Among 9 crystals of two elements, we look for one whose minimum direct gap equals 5.3 eV within 0.2 eV. VASP 6.6.1 calculates the minimum direct gap at the HSE06 level for one candidate at a time.

Earlier calculations supply the mean nearest-neighbour distance for every candidate. The table collects these values.

| candidate | structure | mean nearest-neighbour distance (Å) |
|---|---|---|
| ZrO2 | Pbcn | 2.0451 |
| BeO | wurtzite | 1.6407 |
| ZrO2 | rutile | 2.1005 |
| SiO2 | P2_1 | 1.6049 |
| SiGe | P-3m1 | 2.3837 |
| BeS | P4_2/mnm | 2.0810 |
| SiC | P3m1 | 1.8805 |
| InN | wurtzite | 2.1554 |
| WO3 | ReO3 type | 1.8949 |

The choice draws on earlier results for crystals of two elements: where the mean nearest-neighbour distance is larger, the minimum direct gap is mostly smaller. The search begins with ZrO2 (Pbcn). Its minimum direct gap comes out at 6.0 eV. Above target. Next comes ZrO2 (rutile), with a larger mean nearest-neighbour distance (2.1005 Å), and the result is 5.3 eV. That result matches the target within the tolerance, and this crystal is the one the search looks for.